Finding the biaxial strain in the (001) plane that gives Sr5Si3 (I4/mcm) a chosen volume per atom

At which biaxial strain in the (001) plane does the volume per atom of Sr5Si3 (I4/mcm) reach 32.37 Å³, within 0.03 Å³? Calculations with PBE in SIESTA 5.4.2 answer this. Results can be obtained at 0, +0.5, +1 and +1.5 % only.

At +1.5 %, the first calculation gives 32.93 Å³. So far the value is too high. It is known that stretching a crystal usually gives it more volume. This points to +0.5 % as the next setting. The result is 32.58 Å³. Joined by a straight line, the last two runs reach the target at about -0.10 %. So the next run is at 0 %, the nearest setting available. It gives 32.39 Å³. This matches the target of 32.37 Å³ within the tolerance. The search stops here.